Zn2TeSe (P3m1): setting the maximum zone-centre phonon frequency without LO shift by means of biaxial strain in the (0001) plane

The aim is to find the biaxial strain in the (0001) plane at which the maximum zone-centre phonon frequency without LO shift of Zn2TeSe (P3m1) reaches 225 cm⁻¹, within 1 cm⁻¹. This is determined by calculations with PBEsol+D3 in SIESTA 5.4.2. Calculations are available only at the following settings: 0, +1, +2 and +3 %.

An initial calculation at 0 % yields 235 cm⁻¹. At the extreme setting used first, the computed value is too high. The remaining settings lie on a single side, and +2 % is taken next. It gives 228 cm⁻¹. From the last two points, a linear estimate puts the target at roughly +2.9 %. Using +3 %, the nearest available setting, the calculation gives 223 cm⁻¹. The target of 225 cm⁻¹ lies between the results for +2 % and +3 %, which are neighbouring settings, but neither result is within the tolerance. The closer of the two is +3 %, with 223 cm⁻¹. Linear interpolation between the two results places the target at about +2.6 %.